The objective is a density of 5.8 g/cm³ for CaZnSn2Se4 (P4mm), to within 0.1 g/cm³, by adjusting the pressure. Each run is a rev-vdW-DF2 calculation in VASP. Calculations are available only at the following settings: 0, 1, 2 and 4 GPa.

The first run, at 1 GPa, gives 5.4 g/cm³.
With the result too low, the next setting is chosen on the side indicated by physics: pressure raises the density. The run at 4 GPa returns 5.8 g/cm³.
This is within the tolerance of the target, and the search ends.